The aim is to locate the biaxial strain in the (11-20) plane for which SiC (wurtzite) has a strain normal to the plane of -0.4 %, accurate to 0.1 %, and MACE 0.3.16 calculations at the MACE-MPA-0 level serve this purpose. Only the settings -2, -1, +1 and +2 % are accessible to the calculations, which restricts the comparison to these points.

Starting at +2 %, one obtains -0.7 %.

The result so far was too low, and since a crystal that is stretched in a plane usually gets thinner across it, the next run used -1 %, which gave 0.4 %.

A straight line through the last two runs reaches the target at about +1.2 %, and the nearest available setting, +1 %, gives -0.4 %.

This lies within the tolerance, and the search ended there.